The biaxial strain in the (001) plane that gives WMoO6 (P2_1) a chosen minimum direct gap

The task is to find the biaxial strain in the (001) plane that brings the minimum direct gap of WMoO6 (P2_1) to 1.479 eV, within 0.010 eV. Each run uses PBEsol in VASP. Runs are possible at -3, -2, -1 and 0 % only.

At 0 %, the first calculation gives 1.248 eV.

The opening run takes the outermost setting and falls short of the target. No setting lies further out, so the next candidate is -1 %. It gives 1.358 eV.

A straight line through the two latest results meets the target near -2.1 %. The closest available setting is -2 %, which gives 1.383 eV.

The step went the right way and stopped short, so the run at -3 %, further along, follows and gives 1.480 eV.

With this result inside the tolerance, the search concludes after four runs.

An interpolation between the runs puts the exact value of 1.479 eV near -2.99 %.